The question is which of these 8 crystals that contain carbon has a volume per atom of 11.723 Å³, within 0.100 Å³. The volume per atom is calculated with LDA in the unnamed code, one candidate at a time.

Every candidate has a known mean atomic mass, shown in the following table.

| candidate | structure | mean atomic mass (u) |
|---|---|---|
| MgAl2C2 | P-3m1 | 20.5 |
| CO2 | rutile | 14.7 |
| SiC | Pm | 20.0 |
| HC2Cl5 | Pnma | 25.3 |
| H6C2SO | P2_1/c | 7.8 |
| RbCdCO3F | P-6m2 | 39.6 |
| Mo2C | P-3m1 | 68.0 |
| SiC | Cmc2_1 | 20.0 |

Earlier results for crystals that contain carbon show that those with a higher mean atomic mass mostly have a larger volume per atom. That guides the choice of the next candidate.

First up is HC2Cl5. Its volume per atom comes out at 18.977 Å³. The last result lies above the target. Going to a lower mean atomic mass, the choice is H6C2SO with 7.8 u, giving 8.717 Å³. A straight line through the last two results puts the target at a mean atomic mass of about 12.9 u. Of the remaining candidates, CO2 comes closest with 14.7 u, and it gives 12.293 Å³. No hit this time. The computed values point to a mean atomic mass between 7.8 u and 14.7 u for the crystal we are after, and no remaining candidate sits in that range. CO2 came closest with 12.293 Å³.